**Locating the target effective electron mass in a screen of crystals of space group I-4m2**

Which of 10 crystals of space group I-4m2 has an effective electron mass of 0.031 mₑ, within 0.006 mₑ? We calculate the effective electron mass for one candidate at a time, with PBE+D4 in CP2K. For each candidate, the band gap from earlier calculations is listed below.

```
candidate	band gap (eV)
MgZn2Se3	1.590
Zn2HgSe2S	0.389
Zn2CdSe2S	1.049
K5BaSrSb3	0.520
MgZn2S3	2.400
AlGa2Sb2P	0.483
AlGa2As2P	1.290
MgZn2O3	1.362
Zn8Te4SeS3	0.897
In5AsP4	0.334
```

Earlier results show that for crystals of space group I-4m2 the band gap and the effective electron mass mostly rise together: a larger band gap, a larger effective electron mass. The choice follows this rule.

1. The first calculation, for Zn2CdSe2S, gives 0.100 mₑ.
2. Since the value is too high, we pick In5AsP4, whose band gap is smaller at 0.334 eV. The result is 0.028 mₑ.

This crystal is therefore the one looked for. Search complete after two runs.